Our target is a Drude plasma energy of 3.87 eV for TiTe2 (CdI2 type), with a tolerance of 0.02 eV. The setting we vary is the pressure, and each run uses PBE+D3(BJ) in VASP. The workflow can run calculations only at 0, 1, 2 and 4 GPa.

A first run at 0 GPa yields 3.48 eV.

With the first result too low and the first setting already at the edge of the range, there is only one direction left to search. Running 2 GPa next gives 3.69 eV.

Drawing a straight line through the last two results, we expect the target near 3.7 GPa. We run the closest available setting, 4 GPa, and get 3.86 eV.

The result is within the tolerance, which ends the search.

The table below lists every run described above, in the order in which it was made.

```
pressure (GPa)  Drude plasma energy (eV)
0                                   3.48
2                                   3.69
4                                   3.86
```